Among 11 crystals that contain magnesium, the task is to identify a crystal whose minimum optical phonon frequency equals 47 cm⁻¹ within 6 cm⁻¹. Each candidate in turn is calculated with PBE in Quantum ESPRESSO 7.5.

The known values of the mean atomic mass for the candidates are collected in the following table.

| candidate | mean atomic mass (u) |
|---|---|
| Mg3Se2S (Imm2) | 44 |
| MgC2 (I4/mmm) | 16 |
| MgCl2 (rutile) | 32 |
| MgZn2HgS4 (P3m1) | 60 |
| MgZnO2 (P-4m2) | 30 |
| MgCdPb2O4 (Pm) | 77 |
| MgSiAs2 (I-42d) | 51 |
| Mg3ZnO4 (P4/mmm) | 25 |
| MgCdSe2 (R3m) | 74 |
| MgSe (wurtzite) | 52 |
| Mg4HfN4 (P-43m) | 37 |

Earlier results suggest a useful rule for crystals that contain magnesium: where the mean atomic mass is higher, the minimum optical phonon frequency is mostly lower. The search followed this rule in choosing candidates.

Starting with Mg4HfN4, the calculated minimum optical phonon frequency is 193 cm⁻¹.

As this is above the target, the next candidate is MgCdPb2O4, whose mean atomic mass of 77 u is higher. Its calculation yields 47 cm⁻¹.

With this result the search is complete: this crystal is the one that was looked for, and it took two runs to find it.